The question here is at which share of N replaced by C the lattice parameter a of Ta2N (P-31m) reaches 5.34 Å, within 0.01 Å. It is answered with PBEsol calculations in VASP. For this question the available runs cover 0, 33.3, 66.7 and 100 % only.

At 0 %, the starting point, the calculation yields 5.26 Å. The opening run sat at the end of the available range and fell short of the target. Only one direction is left to try, so 33.3 % follows, with a result of 5.30 Å. A straight line through the last two runs reaches the target at about 67 %. The nearest available setting is 66.7 %, which gives 5.34 Å. The result lies within the allowed deviation from the target, so the search ends after three runs.